## Pressure required for a given mean nearest-neighbour distance of CuAu (P4/mmm)

This section determines the pressure for which the mean nearest-neighbour distance of CuAu (P4/mmm) is 2.6987 Å within 0.0020 Å. All runs use PET-OMat-S in UPET. Runs are available at 0, 1.5, 3, 4.5 and 6 GPa and at no intermediate or further settings.

A first run at 0 GPa results in 2.7082 Å. It is known that pressure usually brings the atoms closer together. With the current value too high, this points to 1.5 GPa as the next setting. The run gave 2.6986 Å.

The result is within the tolerance, which ends the search. In total, two runs were needed. The interpolated setting that gives exactly 2.6987 Å is about 1.48 GPa.